## Matching a target elastic constant C11 within crystals that contain gadolinium

I look for an elastic constant C11 of 160.90 GPa, within 8.00 GPa, among 14 crystals that contain gadolinium. Each candidate is calculated separately with SevenNet-l3i5 in SevenNet. Each candidate's volume per atom, taken from earlier calculations, is shown below.

| candidate | volume per atom (Å³) |
|---|---|
| GdYTe2 (P-6m2) | 30.19 |
| GdSb (rock salt) | 30.82 |
| Gd8Se3SO8 (P-3m1) | 18.08 |
| KGdRu2O6 (P4/mmm) | 12.37 |
| GdP (rock salt) | 23.49 |
| GdAs (rock salt) | 25.57 |
| GdFeCoGe2 (I-4m2) | 16.22 |
| GdGaO3 (R3c) | 11.83 |
| GdCdHgPt (F-43m) | 22.18 |
| GdBi (rock salt) | 32.88 |
| GdAgPb (P6_3/mmc) | 25.66 |
| Gd2BiN (P4/nmm) | 23.88 |
| Gd8SeS3O8 (P-3m1) | 17.61 |
| GdPdRuSi2 (I-4m2) | 17.06 |

My choice follows earlier results for crystals that contain gadolinium, in which the elastic constant C11 is mostly lower where the volume per atom is larger.

I begin with GdBi and get an elastic constant C11 of 113.50 GPa. Below target. The next choice is GdYTe2, with a smaller volume per atom of 30.19 Å³, giving 74.71 GPa. The result for GdYTe2 moved away from the target, against the rule of thumb. So the volume per atom is not all that counts. I continue. To bring the value up, we move to GdCdHgPt, whose volume per atom of 22.18 Å³ is smaller. Its result is 83.81 GPa. Too low a result was obtained, and the next candidate, GdFeCoGe2, was picked for its smaller volume per atom of 16.22 Å³. Its result is 182.67 GPa. The last two results, joined by a straight line, point to a volume per atom of about 17.53 Å³. I pick Gd8SeS3O8, at 17.61 Å³, and get 173.88 GPa. A linear estimate gives a volume per atom of about 19.66 Å³. Among the remaining candidates, Gd8Se3SO8 is closest with 18.08 Å³. It gives 163.82 GPa. This crystal meets the target. Done after six runs.